# Locating the share of In replaced by Y at which In2O3 (Pbcn) reaches a target band gap

Calculations with r2SCAN in the unnamed plane-wave code determine at which share of In replaced by Y the band gap of In2O3 (Pbcn) comes to 1.594 eV within 0.200 eV. The available settings are limited to 0, 25, 62.5, 75 and 100 %.

A first run at 25 % gives a value of 2.451 eV.

The value exceeds the target. To find the direction, we run a second calculation at 75 %, which gives 4.318 eV.

A straight line through the last two runs reaches the target at about 2 %. The nearest available setting is 0 %, which gives 1.581 eV.

This lies within the tolerance of the target, and the search ends here.